Using SIESTA 5.4.2 at the PBE+D3(BJ) level, we searched for the strain along [11-20] under uniaxial stress giving Zn5SeS4 (R3m) a band gap of 1.69 eV, within 0.01 eV. The geometries used here come from an earlier relaxation with PBE. The settings open to us are limited to -2.25, -1.5, -0.75 and 0 %.

A first calculation at 0 % yields 1.72 eV. Starting from an extreme setting gave a value above the target. That leaves only the settings on one side, and -1.5 % comes next, at 1.65 eV. A straight line through the last two runs reaches the target at about -0.64 %. The nearest available setting is -0.75 %, which gives 1.69 eV. That is within the tolerance of the target, so the search stops here.